**Which biaxial strain in the (0001) plane gives ZnSiN2 (R-3m) the density we want**

For ZnSiN2 (R-3m), I searched for the biaxial strain in the (0001) plane that gives a density of 5.85 g/cm³, within 0.01 g/cm³. The runs used SevenNet-l3i5 in SevenNet 0.13.0. Any run would have to use one of -3, -2, -1 and 0 %.

The first run, at 0 %, gives 5.68 g/cm³. The current value is too low. The relevant fact here is that stretching a crystal usually lowers its density. Following it, the next setting is −1 %. That run gives 5.76 g/cm³. From the last two runs, a linear estimate gives about −2.1 %. The closest available choice is −2 %. The result there is 5.85 g/cm³. That result meets the target within the tolerance. No further runs are needed.